## Search over biaxial strain in the (001) plane for a target volume per atom of Al2Ga2Sb3P (Pm)

The task is to find the biaxial strain in the (001) plane at which Al2Ga2Sb3P (Pm) has a volume per atom of 27.56 Å³, within 0.04 Å³. The calculations use PBE+D3 in CP2K 2026.2. Runs are possible only at 0, +0.75, +1.5 and +2.25 %.

At 0 %, the first calculation gives 27.29 Å³.

So far the value is too low. It is known that stretching a crystal usually gives it more volume. This points to +1.5 % as the next setting. The result is 27.87 Å³.

By a straight line through the last two results, the target lies at about +0.70 %. The nearest setting available is +0.75 %. There the result is 27.58 Å³.

The result is close enough to the target. No further runs are needed.

All runs are listed below in the order they were made.

```
strain (%)  volume per atom (Å³)
0                          27.29
1.5                        27.87
0.75                       27.58
```